For ZrO2 (CdI2 type), which share of O replaced by N gives a lattice parameter a of 3.2724 Å? Within 0.0010 Å is close enough. Calculations with r2SCAN+D3(BJ) in VASP will tell. We can only run the calculations at 0, 5.56, 8.33 and 16.67 %.

To begin, we take 0 %. This yields 3.2646 Å. Starting at an extreme setting gave a value that was too low. Only one direction is now open. The next run uses 5.56 % and returns 3.2729 Å. The result falls within the tolerance. No further runs are needed. To hit 3.2724 Å exactly, one would need about 5.23 %, by interpolation between the runs.